### A crystal with a prescribed density from among crystals of space group P-4m2 that contain platinum

Which of 13 crystals of space group P-4m2 that contain platinum reaches a density of 11.0 g/cm³, within 0.2 g/cm³? To answer this, I computed the density of one candidate at a time with EAM in LAMMPS 22 Jul 2025. The mean atomic mass of each candidate is already known and is listed in the table below.

| candidate | mean atomic mass (u) |
|---|---|
| FeCo3Pt4 | 126.6 |
| Fe2Ni3Pt3 | 109.1 |
| Co3Pt3Mo2 | 119.2 |
| Fe3Co2Pt7 | 137.6 |
| Ta5Pt2W | 184.8 |
| TaPt2W5 | 186.3 |
| FeNi3Pt4 | 126.5 |
| Co3Ni3PtW | 91.5 |
| FePd3Pt4 | 144.4 |
| FeNi3Pd3Pt | 93.3 |
| FeCo3Ni3Pt | 75.5 |
| Fe4Ni7Pt5 | 100.6 |
| Co3Ni3Pt2 | 92.9 |

Within crystals of space group P-4m2 that contain platinum, earlier calculations show that the density mostly rises together with the mean atomic mass, such that a higher mean atomic mass means a higher density. The search followed this trend.

1. The search opened with Ta5Pt2W, which yielded 17.3 g/cm³.
2. The value exceeds the target. I therefore chose a candidate with a lower mean atomic mass, namely Co3Ni3PtW (91.5 u), and obtained 12.9 g/cm³.
3. The result lies above the target, which calls for a lower mean atomic mass. I took FeCo3Ni3Pt, at 75.5 u, and its calculation gave 11.1 g/cm³.

This agrees with 11.0 g/cm³ within the tolerance, so no further candidates needed to be examined.